## Pressure required for a target lattice parameter b in CuH4C5SN3 (P2_1)

The question addressed is at which pressure the lattice parameter b of CuH4C5SN3 (P2_1) comes to 10.65 Å, within 0.02 Å. It is answered with PBE+D3 calculations in SIESTA 5.4.2. Only the settings 0, 2, 4 and 6 GPa are available for runs.

A value of 10.40 Å results from the initial run at 4 GPa. The value obtained so far is too low. Since pressure usually shortens the lattice parameters, 2 GPa was run next, and 10.51 Å was obtained.

A linear estimate from the last two runs places the target at about -0.5 GPa. The run is made at 0 GPa, the nearest available setting, and gives 10.65 Å. The result is close enough to 10.65 Å, so the search is ended. In total, three runs were made.

All runs are reported below in the sequence in which they were performed.

| pressure (GPa) | b (Å) |
|---|---|
| 4 | 10.40 |
| 2 | 10.51 |
| 0 | 10.65 |